The density of Hf3Mo3Sn2 (R32) as a function of biaxial strain in the (11-20) plane

For Hf3Mo3Sn2 (R32), we seek the biaxial strain in the (11-20) plane at which the density comes to 11.999 g/cm³ within 0.030 g/cm³, using PBEsol calculations in Quantum ESPRESSO. Calculations are available only at -2.4, -1.2, 0, +1.2 and +2.4 %, so the answer must be chosen from these settings.

In the first run, at −1.2 %, the value obtained is 12.135 g/cm³. It is known that stretching a crystal usually lowers its density. The present value is too high, so the search moves to 0 % and obtains 12.001 g/cm³. This agrees with the target of 11.999 g/cm³ within the tolerance, so the search ends after two runs.